**Searching crystals that contain iron for a given volume per atom**

The task is to find, among 9 crystals that contain iron, one whose volume per atom is 12.38 Å³ to within 0.07 Å³. Each candidate is calculated separately with PBE in VASP 6.6.1. Below, each candidate is listed with its mean atomic mass, which is known beforehand.

| candidate | structure | mean atomic mass (u) |
|---|---|---|
| Y4Fe9Si5 | R3m | 55.5 |
| AlFeBi2O6 | R-3 | 59.7 |
| YScFe2O6 | P-3m1 | 34.2 |
| NbMnFe4 | P-6m2 | 61.9 |
| FePO4 | Cmcm | 25.1 |
| YFe3NiC | P6/mmm | 54.5 |
| FeCo2Pd2 | I4/mmm | 77.3 |
| MnFe2Pt | Pmm2 | 90.4 |
| Ti2FeRu | P4/mmm | 63.2 |

Among crystals that contain iron, a higher mean atomic mass mostly goes with a larger volume per atom, according to earlier results. We use this to choose the next candidate.

Our first choice is Ti2FeRu, and its volume per atom is 13.78 Å³. To bring the value down, we pick a crystal whose mean atomic mass is lower: YScFe2O6, at 34.2 u. The result is 12.04 Å³. The result is below the target. We therefore turn to a crystal with a higher mean atomic mass, namely YFe3NiC (54.5 u), and obtain 12.38 Å³. No further crystals need to be checked, since this one is within the tolerance of the target.